### Searching crystals that contain carbon for a wanted minimum direct gap

Our aim was to find a candidate among 11 crystals that contain carbon with a minimum direct gap within 0.1 eV of 4.4 eV. The calculations were done one crystal at a time in VASP with r2SCAN+rVV10. The geometries were relaxed first, using PBEsol, and then kept fixed for these calculations.

Here is the mean atomic mass of each candidate, which is known before the search starts.

| candidate | mean atomic mass (u) |
|---|---|
| LuAl3C3 (P6_3/mmc) | 41.7 |
| Si4SnC5 (I-4m2) | 29.1 |
| KCSN (Pbcm) | 24.3 |
| SiC (wurtzite) | 20.0 |
| GeSn6C5 (R3) | 70.4 |
| Si6GeC5 (R3) | 25.1 |
| KTeCN (Pbcm) | 48.2 |
| HfSiC2 (R3m) | 57.6 |
| TiSiC2 (P3m1) | 25.0 |
| CaCO3 (R-3c) | 20.0 |
| Sc2CS (P3m1) | 33.5 |

Among crystals that contain carbon, earlier results show that a smaller minimum direct gap is mostly found where the mean atomic mass is higher. This guided our choice.

For HfSiC2, our first candidate, we get a minimum direct gap of 1.6 eV.

Since this is too low, the next candidate should have a lower mean atomic mass. We chose Si4SnC5 (29.1 u) and got 1.5 eV.

For Si4SnC5, the result moved away from the target, against the rule of thumb, so the mean atomic mass is not all that counts. We carried on with the search. Because the result is too low, we move to a lower mean atomic mass and choose SiC (20.0 u). Its result is 4.4 eV.

This matches 4.4 eV within the tolerance, so the search is over.